Search over biaxial strain in the (0001) plane for a target minimum direct gap of Ga2O3 (R-3c)

The question addressed is at which biaxial strain in the (0001) plane the minimum direct gap of Ga2O3 (R-3c) reaches 4.21 eV, within 0.03 eV. This is answered by LAK calculations in VASP. Relaxation of the crystal structures was carried out earlier with r2SCAN. Calculations can be carried out only at the following settings: -2.4, -1.2, 0, +1.2 and +2.4 %.

A first run was made at 0 %, giving 4.15 eV.

A second run at +2.4 % was needed, because the value was too low and one run alone gives no direction. It yielded 3.55 eV.

Since the last step moved away from the target, a run on the other side, at -2.4 %, was made and gave 4.41 eV.

A linear estimate from the last two runs places the target near -1.3 %. The closest available setting is -1.2 %, where 4.30 eV was obtained.

The target of 4.21 eV lies between the results for -1.2 % and 0 %, which are neighbouring settings, but neither result is within the tolerance. The closest result, 4.15 eV, is obtained with 0 %. A straight line between the two results reaches the target at about -0.5 %.

The table below lists every run described above, in chronological order.

| strain (%) | minimum direct gap (eV) |
|---|---|
| 0 | 4.15 |
| 2.4 | 3.55 |
| -2.4 | 4.41 |
| -1.2 | 4.30 |